At which share of Si replaced by Ge does the mean nearest-neighbour distance of Si5C7 (Cm) reach 1.716 Å, within 0.003 Å? Calculations with PBEsol in the unnamed code answer this. Only a discrete set of settings can be examined here, namely 0, 40, 60, 80 and 100 %.

At 80 %, the starting point, the result is 1.745 Å. Since the value is too high and a single run gives no direction, a further run follows at 100 %. It gives 1.758 Å.

A linear estimate from the last two runs places the target near 35 %. We take the nearest available setting, 40 %, and obtain 1.715 Å. The result meets the target of 1.716 Å within the tolerance, which ends the search after three runs.